## A search through crystals of two elements for a given effective electron mass

Calculations with GLLB-SC in GPAW, one candidate at a time, are used to find which of 15 crystals of two elements has an effective electron mass of 0.08 mₑ, allowing 0.01 mₑ. The structures themselves were not optimized in this step but had already been relaxed with PBEsol.

The table below gathers the band gap of each candidate, taken from earlier calculations.

```
candidate            band gap (eV)
Li3Sb (P6_3/mmc)             1.306
K3Sb (P6_3/mmc)              2.426
CdF2 (fluorite)              6.208
CdS (wurtzite)               2.487
Al2O3 (P3_121)               7.178
BAs (zinc blende)            1.726
AlP (zinc blende)            2.767
Ga2O3 (Cmc2_1)               5.337
CsO (P6_3/mmc)               4.925
InI (Cmcm)                   1.577
SnC (zinc blende)            1.212
BN (zinc blende)             6.623
BP (zinc blende)             1.810
Na2S (antifluorite)          5.704
K2Te (antifluorite)          5.347
```

In earlier calculations on crystals of two elements, a larger band gap has mostly been accompanied by a larger effective electron mass, which gives the search a sensible direction.

For CdS, the first crystal tried, the result is 0.17 mₑ.

The value lies above the target. A smaller band gap is needed, and BAs, with 1.726 eV, gives 0.29 mₑ.

Against expectation, BAs takes the value away from the target. The band gap alone cannot decide the matter, and the search goes on. Since the value is above the target, the search moves to a crystal with a smaller band gap, namely SnC (1.212 eV), which gives 0.08 mₑ.

With that, the target of 0.08 mₑ is met within the tolerance, and the search has found its crystal after three runs.